### A search of crystals with the zinc-blende structure for a given elastic constant C44

Target: an elastic constant C44 of 58 GPa, within 5 GPa, among 13 crystals with the zinc-blende structure. Method: r2SCAN+rVV10 in VASP, one candidate per run.

The table below summarises the volume per atom for each candidate, taken from earlier calculations.

| candidate | volume per atom (Å³) |
|---|---|
| GaN | 11.365 |
| InBi | 38.090 |
| CdSe | 28.576 |
| CdS | 25.135 |
| SiC | 10.299 |
| AlSb | 29.322 |
| ZrC | 16.403 |
| InSb | 34.757 |
| InAs | 28.181 |
| SnC | 16.003 |
| HgTe | 34.971 |
| InN | 15.547 |
| InP | 25.474 |

Among crystals with the zinc-blende structure, a larger volume per atom has mostly gone together with a lower elastic constant C44 in earlier results. The search uses this as a guide.

Starting with SiC, the calculated elastic constant C44 is 264 GPa.

The value is too high. We move to a larger volume per atom and take HgTe (34.971 Å³), which gives 20 GPa.

Assuming a linear relation through the last two results, the target corresponds to a volume per atom of about 31.129 Å³. The remaining candidate closest to this is AlSb, with a volume per atom of 29.322 Å³, and it yields 41 GPa.

The straight line through the two latest results reaches the target at a volume per atom near 24.749 Å³, so CdS, at 25.135 Å³ the nearest remaining choice, is calculated next. It gives 24 GPa.

The rule of thumb fails for CdS, whose result moved away from the target. The volume per atom is not all that counts, and further candidates are tried. Since the value is too low, the next crystal should have a smaller volume per atom. The choice is ZrC, at 16.403 Å³, and it yields 60 GPa.

This value satisfies the tolerance, and the search among the crystals stops with this one.